Which of the crystals that contain germanium reaches a target estimated Vickers hardness

The aim is to find, among 10 crystals that contain germanium, a crystal with an estimated Vickers hardness of 8.19 GPa within 0.10 GPa. Candidates are calculated one after another with PET-OMat-S in UPET.

The table lists the mean nearest-neighbour distance of each candidate, taken from earlier calculations.

```
candidate,mean nearest-neighbour distance (Å)
Si7Ge (P-4m2),2.3757
Si5Ge5SnC (Cm),2.2677
SiGe (P6_3mc),2.4175
GeSn5C4 (Imm2),2.2576
Si4Ge5Sn (I-4m2),2.4580
Si5Ge4Sn3 (P31m),2.4926
Si6Ge3Sn2C (Cm),2.2983
Ge5C3 (P3m1),2.0162
SiGe7 (P-43m),2.4620
SiGe4Sn (P3m1),2.4926
```

Earlier results for crystals that contain germanium show that those with a larger mean nearest-neighbour distance mostly have a lower estimated Vickers hardness. This guides the choice of candidates.

First in line is Si6Ge3Sn2C, with a calculated value of 6.30 GPa. Too low. A smaller mean nearest-neighbour distance should help, so Ge5C3 (2.0162 Å) comes next and yields 8.15 GPa. With this result, the search has found its crystal after two runs.